Finding the pressure that gives GaAs (zinc blende) a target minimum direct gap

Using LDA in GPAW, we looked for the pressure at which the minimum direct gap of GaAs (zinc blende) equals 0.9 eV to within 0.1 eV. Runs are only possible at the following settings: 0, 2, 4 and 8 GPa.

A first run at 8 GPa comes out at 1.1 eV.
Since the extreme setting we began with gave a value that was too high, the search could only proceed in one direction. Running 4 GPa next gave 0.8 eV.
That is close enough to the target of 0.9 eV, and no further runs are needed.
If we interpolate between the runs, the value would be exactly 0.9 eV at roughly 5.33 GPa.